This section describes a search for the biaxial strain in the (0001) plane at which the calculated volume per atom of GaInP2 (R3m) equals 23.88 Å³ within 0.04 Å³. All runs used GFN1-xTB as implemented in tblite. Runs are available at -0.75, 0, +0.75 and +1.5 % and at no other settings.

Starting at 0 %, we obtain 24.12 Å³. Given that stretching a crystal usually gives it more volume, and that the value found so far is too high, the search continues at -0.75 %. The result there is 23.87 Å³. With 23.87 Å³ at -0.75 %, the target of 23.88 Å³ is reached. The search took two runs.